We search 11 crystals that contain selenium for a formation energy of -0.6884 eV/atom, allowing 0.0200 eV/atom either way. One candidate at a time, the formation energy is calculated with PBEsol in VASP. For every candidate, the mean atomic mass is known in advance and listed below.

```
candidate	structure	mean atomic mass (u)
Zn2CdHgTe2Se2	Pmm2	107
Mg3SeS2	Imm2	36
ZnPbTeSe	P3m1	120
MgZnCdTeSe2	Cmc2_1	81
ZnHg2SeS2	I-4m2	102
AlInAg2Se4	Aem2	84
Hg4TeSeS2	Pmm2	134
Zn3Cd5Se4S4	Cm	75
Cd6TeSe2S3	Cm	88
MgCd5TeSe5	Cm	92
Zn2AlAgSe2S2	Fmm2	61
```

We can use what earlier results tell us about crystals that contain selenium. In these, the ones with a higher mean atomic mass mostly also have a higher formation energy, and this steers the search. The search opens with ZnHg2SeS2, whose calculated formation energy is -0.3645 eV/atom. The result is above the target. We therefore move to a lower mean atomic mass and try Zn3Cd5Se4S4 (75 u), which gives -0.6059 eV/atom. Joining the last two results with a straight line points to a mean atomic mass of about 66 u. Among the remaining crystals, Zn2AlAgSe2S2 is closest with 61 u. It yields -0.6883 eV/atom. So this crystal is the one we were searching for, and we can stop here.